**Finding the biaxial strain in the (0001) plane that gives ScGaIn2O6 (R3) the band gap we want**

Here we're looking for the biaxial strain in the (0001) plane that gives ScGaIn2O6 (R3) a band gap of 2.309 eV, within 0.020 eV. The calculations are done with PBE in SIESTA 5.4.2. The runs are limited to -1.2, 0, +1.2 and +2.4 %, with nothing in between.

We start at 0 % and get 2.209 eV. The value is below the target, but one run doesn't tell us which way to move. At +2.4 % we get 1.946 eV. The linear estimate from the last two runs puts the target at about −0.9 %. At −1.2 %, the nearest option, we get 2.304 eV. So we're within the tolerance, and that ends the search.

All the runs we just went through are collected below, in the order they were made.

```
strain (%)  band gap (eV)
0                   2.209
2.4                 1.946
−1.2                2.304
```